The question here is at which uniaxial strain along z the volume per atom of AlRu (CsCl type) reaches 13.14 Å³, within 0.02 Å³. Calculations with LDA in the unnamed plane-wave code are used to answer it. Within this work, runs are possible at -3, -2.5, -2, -1.5, -1, -0.5, 0, +0.5, +1, +1.5, +2, +2.5 and +3 % and at no other settings.

The first run, at 0 %, gives 12.89 Å³. It is known that stretching a crystal usually gives it more volume. With the present value too low, the next run therefore uses +2.5 %, which yields 13.22 Å³.

According to a linear estimate from the last two runs, the target lies near +1.89 %. The closest available setting, +2 %, gives 13.15 Å³. This is within the tolerance, so the search ends here.

All of the runs described so far are summarised below, in the sequence in which they were performed.

```
strain (%),volume per atom (Å³)
0,12.89
2.5,13.22
2,13.15
```